For K2InAuI6 (P4/mmm), the pressure is sought at which the density equals 4.6 g/cm³, with a tolerance of 0.1 g/cm³. The values are obtained from calculations with PBE in Quantum ESPRESSO 7.5. For this purpose, computations are limited to the values 0, 2, 4 and 6 GPa.

The search begins at 2 GPa, where the result is 4.9 g/cm³. It is known that pressure raises the density. As the value at this stage is too high, the search proceeds to 0 GPa, which gives 4.5 g/cm³. This value lies within the tolerance, and the search concludes.